# Identification of a crystal with a specified ionisation energy among films with (11-20) faces

An ionisation energy of 4.568 eV, within 0.060 eV, is the target of this search among 9 films with (11-20) faces. For each candidate, the ionisation energy is obtained from a separate SCAN calculation in VASP 6.6.1. The crystal structures used here had been relaxed beforehand with PBEsol. Below, each candidate is listed with its band gap from earlier calculations.

```
candidate         crystal structure    film  band gap (eV)
Ca2SbBr(11-20)                P-6m2  10.6 Å            1.5
Al2GaInP4(11-20)               P3m1   7.8 Å            2.1
Pb2SeS(11-20)                  P3m1  10.1 Å            1.7
AlN(11-20)                 wurtzite   9.4 Å            3.5
CdHgSeS(11-20)                  R3m   8.5 Å            1.3
SnPbTeSe(11-20)                 R3m   8.8 Å            0.9
Cd5Se2S3(11-20)                 R3m   6.3 Å            2.0
CdSiN2(11-20)                   R3m   9.4 Å            0.6
AlGaInSb3(11-20)               P3m1   8.9 Å            0.8
```

For films with (11-20) faces, it is known from earlier results that a larger band gap is mostly accompanied by a higher ionisation energy. This trend is used to select the next candidate.

A first calculation is made for AlN(11-20), yielding 6.101 eV. The last result exceeds the target. A candidate with a smaller band gap is therefore calculated: Ca2SbBr(11-20) (1.5 eV), which yields 4.608 eV. The target is thereby met within the tolerance, and this crystal is taken as the one looked for.